We search for the thickness of a film with (010) faces that brings the ionisation energy of ZnBeTeS (Cm) to 5.746 eV ± 0.004 eV, using PBEsol in GPAW. Only 3.9, 5.8, 7.7 and 9.7 Å can be used as settings for the runs.

A first calculation at 7.7 Å returns 5.733 eV. With the value too low and only one point so far, the next calculation is placed at 9.7 Å, which yields 5.666 eV. The step went the wrong way, so we try the other side, at 5.8 Å, and obtain 5.744 eV. That matches the target of 5.746 eV within the tolerance, and the search stops here.

The runs, in the order in which they were made:

| thickness (Å) | ionisation energy (eV) |
|---|---|
| 7.7 | 5.733 |
| 9.7 | 5.666 |
| 5.8 | 5.744 |